The mean nearest-neighbour distance of AlPt (P2_13) as a function of pressure

The aim is the pressure that brings the mean nearest-neighbour distance of AlPt (P2_13) to 2.5368 Å within 0.0010 Å. The calculations use MEAM in LAMMPS 22 Jul 2025. Calculations are available only at 0, 2, 4 and 8 GPa.

At 0 GPa, the first calculation yields 2.5628 Å. The value so far is too high. Since pressure usually brings the atoms closer together, the next run used 2 GPa, which gave 2.5559 Å.

The linear estimate from the last two runs places the target near 7.5 GPa. We run at 8 GPa, the closest available setting, and obtain 2.5372 Å. This value falls within the tolerance, and no further runs are needed.